**Search over biaxial strain in the (001) plane for a prescribed strain normal to the plane of AlGaWO6 (P-42_1m)**

Objective: find the biaxial strain in the (001) plane at which the strain normal to the plane of AlGaWO6 (P-42_1m) reaches -0.4 % within 0.1 %. Each run is a SevenNet-0+D3(BJ) calculation in SevenNet. Runs are available only at the following settings: -1, -0.5, +0.5 and +1 %.

The first run is made at +1 % and gives -0.7 %.

The current result is too low. It is known that a crystal that is stretched in a plane usually gets thinner across it. Accordingly, -0.5 % is chosen next. Result: 0.4 %.

A straight line through the two most recent results crosses the target at approximately +0.59 %. Calculated at +0.5 %: -0.4 %.

The search is terminated: the tolerance is satisfied after three runs.

Each run described above appears below, ordered by time of execution.

| strain (%) | normal strain (%) |
|---|---|
| 1 | -0.7 |
| -0.5 | 0.4 |
| 0.5 | -0.4 |